Here is the search for a band gap of 4.7 eV, within 0.1 eV, among 8 crystals that contain sulfur. The band gap was calculated for one candidate at a time, with evGW0@r2SCAN in VASP. The crystal structures themselves come from an earlier relaxation with r2SCAN.

We already have the mean atomic mass for all of them, as listed here.

| candidate | structure | mean atomic mass (u) |
|---|---|---|
| LiIrS2 | P-3m1 | 65.8 |
| Zn2CdSeS2 | P3m1 | 64.4 |
| Ca2MgS3 | P-3m1 | 33.4 |
| Al4SeC2S | I-4 | 30.4 |
| Cu2HgSiSe3S | Cm | 78.1 |
| Cu2HgSiS4 | I-42m | 60.5 |
| InCuSeS | Cc | 72.3 |
| Cu2ZnSnS4 | I-42m | 54.9 |

Past results for crystals that contain sulfur show the mean atomic mass and band gap moving in opposite directions for the most part, with a higher mean atomic mass generally meaning a smaller band gap. That shaped the order of the search. The search began with LiIrS2, giving 2.0 eV. With the result too low, I turned to Ca2MgS3, which has a lower mean atomic mass (33.4 u), and obtained 4.7 eV. This crystal fits the target, so no further candidates needed checking.